**Searching crystals that contain oxygen for the desired band gap**

This section follows a search through 11 crystals that contain oxygen for a band gap of 5.66 eV, with a tolerance of 0.10 eV, where each candidate was calculated in turn with PBEsol in CP2K. Each structure entered these calculations after a prior relaxation with LDA. The candidates are listed below together with their mean atomic mass, known in advance.

| candidate | mean atomic mass (u) |
|---|---|
| VInPb2O6 (Amm2) | 67.6 |
| SiO2 (P4_12_12) | 20.0 |
| TiSnPb2O6 (P4/mmm) | 67.7 |
| InAuO (Cmme) | 109.3 |
| Li2NbOsO6 (R3) | 39.3 |
| Sr2TiSnO6 (P4/mmm) | 43.8 |
| TiWO5 (I4mm) | 44.5 |
| Sc2AlGaO6 (P-6m2) | 28.3 |
| WMoO6 (P6/mmm) | 47.0 |
| SiO2 (fluorite) | 20.0 |
| ScZnInO4 (R3m) | 41.3 |

Since earlier results for crystals that contain oxygen mostly pair a higher mean atomic mass with a smaller band gap, candidates were chosen with this in mind. The first calculation, for WMoO6, gives a band gap of 0.20 eV. As the result falls short of the target, SiO2 (P4_12_12), with a lower mean atomic mass of 20.0 u, is calculated next and gives 5.61 eV. This is the crystal that was sought, and the search ends here.